## VAlFe2 (Heusler): finding the right biaxial strain in the (110) plane for a target in-plane stress

Here's the question. At what biaxial strain in the (110) plane does the in-plane stress of VAlFe2 (Heusler) reach -4.4 GPa, within 0.9 GPa? We answer it with PBE calculations in VASP. The choices are -2, -1, +1 and +2 %. Those are the only settings we can run.

We start at +2 %. That gives 8.0 GPa. Our value is too high. Because more stretching needs more tensile stress, the next step is -1 %. It gives -4.8 GPa. That is inside the tolerance. We end the search after two runs.